### Worked solution: a target minimum direct gap among crystals that contain nitrogen

I search 10 crystals that contain nitrogen for a minimum direct gap of 6.5 eV, allowing 0.2 eV. One candidate at a time, I compute the minimum direct gap with rSCAN in VASP 6.6.1.

From earlier calculations, the candidates have the following volumes per atom.

```json
[
  {"candidate": "ZrNF", "structure": "half-Heusler", "volume per atom (Å³)": 11.539},
  {"candidate": "SiN2", "structure": "Pa-3", "volume per atom (Å³)": 7.264},
  {"candidate": "GaIn2N3", "structure": "P3m1", "volume per atom (Å³)": 14.193},
  {"candidate": "Ga3AsN4", "structure": "P3m1", "volume per atom (Å³)": 12.484},
  {"candidate": "ScGa2InN4", "structure": "P2/m", "volume per atom (Å³)": 10.704},
  {"candidate": "AlBN2", "structure": "Cm", "volume per atom (Å³)": 8.065},
  {"candidate": "AlGa2N3", "structure": "Imm2", "volume per atom (Å³)": 11.042},
  {"candidate": "Ge3Sn3N8", "structure": "R-3m", "volume per atom (Å³)": 11.556},
  {"candidate": "Ga3In2Sb3N8", "structure": "Pm", "volume per atom (Å³)": 14.978},
  {"candidate": "Ti2N2O", "structure": "Cmc2_1", "volume per atom (Å³)": 16.428}
]
```

Among crystals that contain nitrogen, a larger volume per atom has mostly gone with a smaller minimum direct gap in earlier results, and this guides my choice.

First I calculate AlBN2: 5.1 eV. The result is below the target. Next I try SiN2, whose volume per atom is smaller (7.264 Å³), and obtain 6.4 eV. This crystal is the answer, and I need no further candidates.